Find the pressure for which the density of LaInN2 (P4/mmm) is 7.515 g/cm³, to within 0.030 g/cm³. The density comes from r2SCAN+rVV10 calculations in VASP 6.6.1. The available settings are 0, 3, 6 and 12 GPa. There are no runs at any other setting.

The first calculation, at 6 GPa, yields 7.664 g/cm³.

We know that pressure raises the density. With the current value too high, that points to 0 GPa, and the run there gives 7.362 g/cm³.

Draw a straight line through the last two points: it hits the target near 3.0 GPa. We take 3 GPa, the closest setting, and get 7.518 g/cm³.

That is close enough to 7.515 g/cm³, within the tolerance, so the search ends after three runs.